## Finding the pressure at which TiNiSi2Ge2 (C2) attains a chosen lattice parameter c

This section concerns the pressure needed for the lattice parameter c of TiNiSi2Ge2 (C2) to reach 4.80 Å, within a tolerance of 0.01 Å. I ran PBEsol calculations in VASP at successive settings. Calculations can be carried out only at the following settings: 0, 5, 10 and 20 GPa.

My first run used 0 GPa and gave a value of 4.96 Å. The value obtained so far was too high. Since pressure usually shortens the lattice parameters, I chose 10 GPa as the next setting, which gave 4.88 Å. A straight line through the last two runs reaches the target at about 20.0 GPa. The nearest available setting is 20 GPa, which gave 4.80 Å. With this value inside the tolerance, I stopped the search after three runs in total.